Calculations with r2SCAN, performed in the unnamed plane-wave code, are used to determine the pressure at which GeN2 (Pa-3) attains a volume per atom of 8.37 Å³, within 0.03 Å³. Calculations can be carried out only at the following settings: 0, 5, 10, 15 and 20 GPa.

Starting at 0 GPa, the calculation gives 8.53 Å³. At this stage the result was too high. It is known that pressure lowers the volume per atom. Accordingly, the search moved to 5 GPa, where the calculated value was 8.38 Å³. As this is within the tolerance of the target value, no further runs were made. The search required two runs.